## Tuning the density of Ga4As3P (Cm) by varying the biaxial strain in the (001) plane

At which biaxial strain in the (001) plane does the density of Ga4As3P (Cm) come to 5.291 g/cm³, within 0.010 g/cm³? We answered this with LDA calculations in CP2K. Only -3, -2, -1 and 0 % are available as settings for the runs.

The run at 0 % gives 5.151 g/cm³. The current result is too low. Because stretching a crystal usually lowers its density, the search moved to -2 %, which gave 5.288 g/cm³. This meets the target within the tolerance. The search required two runs.